Target: a minimum direct gap of 3.681 eV for Cs2SnCl6 (Fm-3m), within 0.020 eV. Setting to vary: pressure. Each value is calculated with HSE06@PBE in GPAW 26.7.0. The structures used here come from an earlier relaxation with PBEsol. Only 0, 1.5, 3, 4.5 and 6 GPa can be used as settings.

We start at 0 GPa. The result is 3.989 eV. The first run used the setting at one end of the range, and its value came out too high. Only settings on one side remain, so 3 GPa is next. It gives 3.682 eV. Close enough. The search stops after two runs.